Candidates from 10 crystals that contain selenium are calculated one by one with LDA in FLEUR MaX-R8.1 until one has a minimum direct gap of 2.406 eV within 0.100 eV. Structural relaxation was carried out beforehand with r2SCAN+D3(BJ). For all candidates, the mean atomic mass is known beforehand and listed below.

```
candidate,structure,mean atomic mass (u)
HfSnSe2S2,P3m1,86.5
MoSe2,R3m,84.6
GeSnSe2S2,Pm,68.9
GeSn3Se8,P-3m1,88.4
BeSe,NiAs type,44.0
BeSe,P-3m1,44.0
BeSe,wurtzite,44.0
W2Te2SeS,P3m1,122.3
HgPbSe2,R3m,141.4
Sn3Se2S4,C2/m,71.4
```

The choice uses the trend found earlier for crystals that contain selenium: a higher mean atomic mass mostly comes with a smaller minimum direct gap.

The first candidate, HfSnSe2S2, gives 1.248 eV.

Being too low, the result calls for a lower mean atomic mass. GeSnSe2S2, with 68.9 u, gives 0.309 eV.

GeSnSe2S2 moved away from the target despite the rule of thumb, showing that the mean atomic mass does not decide alone. The search continues. Being too low, the result calls for a lower mean atomic mass. BeSe (NiAs type), with 44.0 u, gives 2.372 eV.

This is the crystal sought, and the search ends.